For WSi2 (I4/mmm), we seek the thickness of a film with (001) faces at which the density of states near the Fermi level comes to 1.1 states/eV per atom within 0.1 states/eV per atom, using PBE calculations in VASP. Calculations are available only at 3.9, 7.9, 11.8 and 15.7 Å, so the answer must be chosen from these settings.

A first calculation at 7.9 Å yields 0.6 states/eV per atom. With the value below the target and no slope available from one run, a second run is made at 15.7 Å, giving 0.4 states/eV per atom.

After the step in the wrong direction, the search reverses and continues at 3.9 Å with a result of 1.1 states/eV per atom. This meets the target of 1.1 states/eV per atom within the tolerance, and no further runs are needed.